Target: an in-plane stress of -2.2 GPa, within 0.5 GPa, for CuW (P4/nmm). Setting varied: biaxial strain in the (100) plane. Method: PET-MAD-S 1.6 in UPET. Only the settings -1.6, -0.8, +0.8 and +1.6 % can be computed.

A first calculation at +1.6 % returns 4.3 GPa. It is known that more stretching needs more tensile stress. The value so far is too high, so the search continues with -0.8 %, which yields -2.4 GPa. That result meets the target of -2.2 GPa within the tolerance. The search stops after two runs. Interpolating between the runs places exactly -2.2 GPa at about -0.728 %.